Matching a desired work function across films that contain aluminium

We sought which of 17 films that contain aluminium has a work function of 4.015 eV, within 0.030 eV, calculating the work function one candidate at a time with PBE in VASP 6.6.1. Earlier calculations provide the mean nearest-neighbour distance for every candidate, as summarized below.

| candidate | crystal structure | film | mean nearest-neighbour distance (Å) |
|---|---|---|---|
| AlNi(110) | CsCl type | 10.2 Å | 2.47 |
| Al10Cu3Pt2(101) | – | 10 Å, Pt at the surface | 2.50 |
| AlCo(110) | CsCl type | 4.0 Å | 2.47 |
| Al2CoNi(001) | Cmcm | 4.1 Å | 2.47 |
| Al4Ni(001) | I4/m | 5.8 Å | 2.59 |
| AlCu(11-20) | R-3m | 5.6 Å | 2.50 |
| AlNiCu(100) | Imm2 | 9.7 Å | 2.47 |
| Al2CuAg(010) | Cm | 4.4 Å | 2.56 |
| Al3CoNiAg(11-20) | P3m1 | 6.3 Å | 2.51 |
| Al2CoPtRu2(110) | P4mm | 8.2 Å | 2.48 |
| Al2Ga(001) | I4/mmm | 17.6 Å | 2.86 |
| TiAl4(001) | Immm | 21.1 Å | 2.78 |
| Al4Ni3(001) | C2/m | 9.1 Å | 2.40 |
| BeAl2Ni3(010) | Cmmm | 12.0 Å | 2.35 |
| AlFe(110) | CsCl type | 8.1 Å | 2.50 |
| AlCo2Ru2(001) | – | 7 Å, Co at the surface | 2.54 |
| Al5Ag(100) | C2/m | 7.1 Å | 2.85 |

In earlier results for films that contain aluminium, crystals with a larger mean nearest-neighbour distance mostly had a smaller work function, which guides the selection here. A first calculation for Al4Ni3(001) gives 4.444 eV. With the result above the target, we turned to Al4Ni(001), whose mean nearest-neighbour distance of 2.59 Å is larger, and found 4.442 eV. Being too high, this led us to a candidate with a larger mean nearest-neighbour distance, namely Al5Ag(100) (2.85 Å), for which the calculation gives 4.027 eV. The search therefore ends with this crystal, which is the one that was sought.